The question is at which biaxial strain in the (010) plane the band gap of WMo3S8 (Pmm2) reaches 0.811 eV, within 0.010 eV. Calculations with rev-vdW-DF2 in Quantum ESPRESSO 7.5 answer it. The set of accessible settings is limited to -1, 0, +1 and +2 %.

A first run at 0 % gives 0.845 eV. This is above the target. A second point is needed to see the trend. It is taken at −1 % and gives 0.881 eV. The last two results define a straight line. It meets the target near +0.9 %. The next run is at +1 %, the nearest available setting, and gives 0.807 eV. The target of 0.811 eV is met within the tolerance. The search stops here.